### Finding a crystal with a target elastic constant C33 among crystals that contain aluminium

Suppose we need a crystal with an elastic constant C33 of 152 GPa, within 2 GPa, and we have 10 crystals that contain aluminium to choose from. The elastic constant C33 is calculated with EAM in LAMMPS 22 Jul 2025, one candidate at a time.

The table below lists the mean nearest-neighbour distance of all candidates, taken from calculations done earlier.

| candidate | structure | mean nearest-neighbour distance (Å) |
|---|---|---|
| MgAlAu2 | P6_3/mmc | 2.779 |
| Al6Ag | R-3 | 2.849 |
| AlNi2Cu4Pt | R-3m | 2.494 |
| AlCoCu2 | R3m | 2.563 |
| AlFeNi6 | P4/mmm | 2.490 |
| Al7Ag | R-3m | 2.861 |
| TiAl5 | P-3m1 | 2.856 |
| Al2NiCuPt | P3m1 | 2.484 |
| Al3Cu3Ag | R3m | 2.657 |
| AlNiCu2 | P3m1 | 2.546 |

Earlier work on crystals that contain aluminium shows a trend that helps here, since a larger mean nearest-neighbour distance tends to come with a lower elastic constant C33. Following this trend, we can pick the next candidate more sensibly.

Our first choice is TiAl5. Its elastic constant C33 turns out to be 128 GPa.

That falls short of the target, so we move to a smaller mean nearest-neighbour distance and calculate MgAlAu2 (2.779 Å). The result is 151 GPa.

That is close enough to 152 GPa, which makes this crystal the one we wanted. We needed two runs to find it.